Goal: a volume per atom of 30.446 Å³ ± 0.030 Å³ for Sb4Se3SI4 (Pm), by varying the strain along [100] under uniaxial stress. Calculations: PBE+D3(BJ), VASP 6.6.1. The available settings are -2, -1, 0, +1 and +2 %, and no others.

Start at 0 %, which gives 30.257 Å³. The current value is too low. As stretching a crystal usually gives it more volume, +2 % is the setting to try next. It gives 30.623 Å³. Drawing a straight line through the last two results gives roughly +1.0 %. The closest setting, +1 %, yields 30.429 Å³. The target of 30.446 Å³ is met within the tolerance, and the search stops here.